Which of 13 crystals that contain boron has a formation energy of -0.56 eV/atom, within 0.07 eV/atom? We calculate the formation energy candidate by candidate with rSCAN in VASP. Earlier calculations give the mean nearest-neighbour distance for every candidate, as the following table shows.

```
candidate         mean nearest-neighbour distance (Å)
BSbO4 (I-4)                                    1.5379
TaSi2B (P3m1)                                  2.2765
AlBN2 (P-4m2)                                  1.6924
AlBN2 (Cm)                                     1.6605
ScBN2 (P4/mmm)                                 2.0995
BN (wurtzite)                                  1.5587
Ta2MoB6 (R-3m)                                 1.9663
TaSn2B (P3m1)                                  2.4292
TaGe2B (P3m1)                                  2.2727
AlBP2 (P-4m2)                                  2.1173
Al3B2As3P2 (R3m)                               2.1948
AlBSbAs (P3m1)                                 2.3317
B6Sb3AsP2 (P31m)                               2.0545
```

For crystals that contain boron, earlier results link a larger mean nearest-neighbour distance with a higher formation energy in most cases. The next choice relies on this.

For AlBP2, the first candidate, we obtain a formation energy of -0.35 eV/atom. The result lies above the target. We move to a smaller mean nearest-neighbour distance and choose B6Sb3AsP2 (2.0545 Å), which yields 0.13 eV/atom. The rule of thumb fails for B6Sb3AsP2, so more than the mean nearest-neighbour distance matters here. We go on with the search. Since the result is too high, we go to a smaller mean nearest-neighbour distance: AlBN2 (P-4m2), at 1.6924 Å, gives -1.19 eV/atom. A straight line through the last two results puts the target at a mean nearest-neighbour distance of about 1.8652 Å. Among the remaining candidates Ta2MoB6 comes nearest (1.9663 Å), and it gives -0.54 eV/atom. The value meets the target of -0.56 eV/atom within the tolerance, so this crystal is the one we want.